# Searching crystals that contain gallium for a target minimum direct gap

We sought, among 11 crystals that contain gallium, one with a minimum direct gap of 1.18 eV, within 0.05 eV. The minimum direct gap was calculated for one candidate at a time, using PBEsol+D3(BJ) in Quantum ESPRESSO 7.5. Structural relaxation had been carried out beforehand with PBE.

Each candidate's mean atomic mass, known in advance, appears in the table below.

| candidate | mean atomic mass (u) |
|---|---|
| AlGa2P3 (Imm2) | 43.23 |
| Ga5AsP4 (I-4m2) | 54.74 |
| GaInCdO4 (R3m) | 51.56 |
| AlGa2Sb3 (Imm2) | 88.62 |
| AlGa2N3 (Imm2) | 34.74 |
| AlGa2As3 (I-4m2) | 65.20 |
| Ga2AsP (Cm) | 61.34 |
| InGaZnO4 (R3m) | 44.85 |
| LiGaC (P6_3/mmc) | 29.56 |
| GaAl3As4 (P-43m) | 56.29 |
| AlGa2As3 (Imm2) | 65.20 |

For crystals that contain gallium, earlier results indicate that the minimum direct gap is mostly smaller where the mean atomic mass is higher. This served as a guide in the search. Starting with AlGa2N3, we obtain a minimum direct gap of 2.23 eV. Next, Ga2AsP was chosen for its higher mean atomic mass of 61.34 u, since the previous value was too high. It yields 0.74 eV. From the last two results, a straight line meets the target at a mean atomic mass of roughly 53.48 u. Among those left, Ga5AsP4 is nearest with 54.74 u, and its result is 1.16 eV. The search among crystals stopped here, with the sought crystal identified after three runs.